For Al3Ga2InN6 (P3m1), the biaxial strain in the (0001) plane giving a band gap of 2.980 eV, with a tolerance of 0.007 eV, was searched for. The calculations were carried out at the PBE0@PBE level using GPAW 26.7.0. The crystal structures had been relaxed beforehand with PBEsol. The accessible settings are restricted to -2.25, -1.5, -0.75 and 0 %, and no runs are possible at any other value.

At 0 %, a value of 3.014 eV was obtained in the first run.

A value above the target was obtained in the first run, which used a setting at one end of the range. The search is therefore continued on the one remaining side, with −0.75 %. The result is 2.976 eV.

The target of 2.980 eV is thus met within the tolerance, and the search is ended after two runs.